The task: find, among 11 crystals of space group I-4, a crystal whose effective hole mass is 0.26 mₑ, within 0.04 mₑ. Each candidate gets its own PBEsol calculation in GPAW. The calculations start from crystal structures that r2SCAN has already relaxed. Earlier calculations give the band gap of each candidate:

| candidate | band gap (eV) |
|---|---|
| HfSnS4 | 1.394 |
| YAlGa2N4 | 2.018 |
| Na2BeSnS4 | 2.322 |
| Cd2SiSnP4 | 1.094 |
| ZnGaInTe4 | 0.939 |
| ZrSnS4 | 1.304 |
| Li2BeSnS4 | 2.497 |
| Be2GeSnAs4 | 0.640 |
| Be2SiSnP4 | 0.890 |
| ZnGa2S4 | 2.325 |
| YGa2InN4 | 1.326 |

For crystals of space group I-4, earlier results link a larger band gap to a larger effective hole mass in most cases. We let this steer the search. The first candidate is Be2GeSnAs4. It gives 0.15 mₑ. Since the value lies below the target, we move to a larger band gap and take Be2SiSnP4, at 0.890 eV. It yields 0.26 mₑ. With this crystal the search is complete after two runs, since it is the one we are looking for.